Search over 12 crystals of three elements. Target mean nearest-neighbour distance: 2.583 Å within 0.030 Å. Each candidate is a separate MACE-MPA-0 calculation in MACE.

The mean atomic mass is already known for every candidate:

| candidate | mean atomic mass (u) |
|---|---|
| AlNi2O4 (spinel) | 29.77 |
| MnHgS2 (Cm) | 79.91 |
| MnFeTe2 (P-3m1) | 91.50 |
| NbAl5Pt2 (I4/mmm) | 77.25 |
| Cd5SeS4 (Imm2) | 76.93 |
| BaPd2As2 (P4/mmm) | 100.00 |
| CoNiSn2 (P6/mmm) | 88.76 |
| ZrMn4Al8 (I4/mmm) | 40.53 |
| SrAu2O4 (I4_1/a) | 77.94 |
| TiNbO4 (P2_1) | 34.13 |
| Ge2SnSe3 (C2/m) | 83.48 |
| Li9Sb2As (Cmcm) | 31.74 |

Among crystals of three elements, a higher mean atomic mass mostly goes with a larger mean nearest-neighbour distance. This is known from earlier results. The search uses it to pick candidates.

The search starts with Ge2SnSe3, which gives 2.851 Å.

The result is above the target. NbAl5Pt2 has a lower mean atomic mass (77.25 u) and is tried next. It gives 2.632 Å.

The two latest results on a straight line point to a mean atomic mass near 75.86 u. Of the remaining crystals, Cd5SeS4 is closest, with 76.93 u. It gives 2.586 Å.

This is the crystal that was looked for. The search ends here.